Which of 11 crystals of four elements has a minimum direct gap of 3.28 eV, within 0.09 eV? To find out, we calculate the minimum direct gap of one candidate after another with BLYP in SIESTA. These calculations start from structures that had previously been relaxed with LDA.

For all candidates, the mean atomic mass is known in advance. The values are as follows.

| candidate | mean atomic mass (u) |
|---|---|
| BaSrTi2O6 (Fm-3m) | 42 |
| Sr2TiSnO6 (P4/mmm) | 44 |
| Ti2SnPb3O9 (Cm) | 65 |
| GaInAg2Te4 (I-4) | 114 |
| TaAlGe2O6 (Fm-3m) | 45 |
| Ba2TiSnO6 (P4/mmm) | 54 |
| AlGaAg2Te4 (I-4) | 103 |
| Ca2TiSnO6 (P4/mmm) | 34 |
| Sr2CdWO6 (I4/m) | 57 |
| TiSnPb2O6 (P4/mmm) | 68 |
| Sr2MgWO6 (I4/m) | 48 |

Earlier results for crystals of four elements show that those with a higher mean atomic mass mostly have a smaller minimum direct gap. This guides the choice of the next candidate.

1. The first candidate is TaAlGe2O6, and its minimum direct gap comes out as 2.14 eV.
2. The result lies below the target. We therefore move to a lower mean atomic mass and calculate Ca2TiSnO6 (34 u), which yields 3.26 eV.

This crystal is the one sought, and the search ends with two runs in total.